For ZnS (zinc blende) I look for the strain along [111] under uniaxial stress that brings the phonon-limited electron mobility at 300 K across the stress to 451 cm²/(V s), give or take 2 cm²/(V s), using PBEsol in Quantum ESPRESSO. For the mobility, the bands were fitted to HSE06 in VASP, and the electron–phonon couplings come from a GGA in Quantum ESPRESSO. The settings available to me are -1.5, -0.75, 0, +0.75 and +1.5 %, and no others.

At 0 % the first run gives 460 cm²/(V s).

Too high, and the direction is unknown after one run. Second run at -0.75 %: 466 cm²/(V s).

Wrong direction. Next run at +0.75 %, on the other side: 451 cm²/(V s).

This is close enough to 451 cm²/(V s), and the search ends.